# Identifying a candidate with the required transverse speed of sound among crystals that contain silicon

Among 8 crystals that contain silicon, one is sought whose transverse speed of sound equals 2.747 km/s to within 0.030 km/s. Calculations with PET-OMAD-S in UPET are made for a single candidate at a time.

Earlier calculations give the following values of volume per atom for the candidates.

\begin{tabular}{lrr}
\hline
candidate & structure & volume per atom (Å³) \\
\hline
ZrTa3Si4 & Pmm2 & 16.2 \\
Si2Ge3Sn & Pmn2\_1 & 23.5 \\
Si5Sn3 & P-43m & 25.0 \\
Si2Ge3Sn & I-4m2 & 23.4 \\
SiGe2 & C2/m & 21.7 \\
SiGeSnN4 & Pm & 13.0 \\
ZrTiSi2 & Pmmm & 15.8 \\
Hf2TiSi6 & C222 & 15.2 \\
\hline
\end{tabular}

Earlier results for crystals that contain silicon show that those with a larger volume per atom mostly have a lower transverse speed of sound, and this guides the choice of candidates.

First to be calculated is SiGeSnN4, with a transverse speed of sound of 3.300 km/s.

This is too high, so a crystal with a larger volume per atom comes next: SiGe2, whose volume per atom is 21.7 Å³. It gives 3.138 km/s.

Since the result is above the target, Si2Ge3Sn (Pmn2_1) is chosen next for its larger volume per atom of 23.5 Å³. Its result is 2.767 km/s.

This meets the target of 2.747 km/s to within tolerance, and the search among the crystals ends.